Which of 11 crystals of space group Pm has a longitudinal speed of sound of 5.3 km/s, within 0.1 km/s? We calculate the longitudinal speed of sound one candidate at a time with PET-OMat-S in UPET. From earlier calculations, the candidates have the following mean nearest-neighbour distances:

| candidate | mean nearest-neighbour distance (Å) |
|---|---|
| Zr3NiSi4 | 2.5095 |
| GaCuTeS | 2.3936 |
| Si5Ge6Sn | 2.4349 |
| AlGa5Sb3As2P | 2.5122 |
| CoPtIr2Si4 | 2.3794 |
| Pt2Ir2Si3Ge | 2.4294 |
| Hf3Nb2Mo3N8 | 2.2196 |
| RhRu3W2Mo2 | 2.7245 |
| HfSi2GeSn2N8 | 1.8475 |
| Ga2In2SbAs3 | 2.5672 |
| CoRuSiGe | 2.3856 |

Among crystals of space group Pm, a larger mean nearest-neighbour distance has mostly gone with a lower longitudinal speed of sound in earlier results, and this guides the search. The first candidate, Pt2Ir2Si3Ge, gives 4.7 km/s. The value is too low. CoPtIr2Si4, with a smaller mean nearest-neighbour distance (2.3794 Å), gives 5.3 km/s. This crystal is the one sought, and the search ends.